**The pressure that gives Ni3Sn4 (C2/m) a chosen mean nearest-neighbour distance**

At which pressure does the mean nearest-neighbour distance of Ni3Sn4 (C2/m) come to 2.570 Å, within 0.002 Å? Calculations with PBE in VASP 6.6.1 answer this. Only the settings 0, 1.5, 3 and 6 GPa are available for this search.

A first run at 1.5 GPa returns 2.600 Å. The current value is too high. It is known that pressure usually brings the atoms closer together. This points the search to 3 GPa, and the run there gives 2.589 Å. By a linear estimate from the last two runs, the target lies at about 5.6 GPa. At the nearest setting, 6 GPa, the result is 2.569 Å. This lies within the tolerance, so the search stops here.

The table below lists every run described above, in the order of execution.

```
pressure (GPa)  mean nearest-neighbour distance (Å)
1.5                                           2.600
3                                             2.589
6                                             2.569
```